# Finding the biaxial strain in the (001) plane that gives Hf2SiSnO8 (I-4m2) a chosen mean nearest-neighbour distance

At which biaxial strain in the (001) plane does the mean nearest-neighbour distance of Hf2SiSnO8 (I-4m2) come to 1.8597 Å, within 0.0007 Å? The following runs with MACE-MPA-0 in MACE 0.3.16 settle this. The available settings are -1, 0, +1 and +2 %. Calculations at any other setting cannot be requested.

The first run, at +2 %, gives 1.8629 Å. So far the result is too high, and stretching a crystal usually moves its atoms apart. The search therefore moves to 0 %, on the side that corrects this, and obtains 1.8545 Å. Fitting a straight line to the last two runs places the target at about +1.2 %. We take +1 %, the nearest available setting, which yields 1.8593 Å. With that, the target is reached within the tolerance and the workflow stops.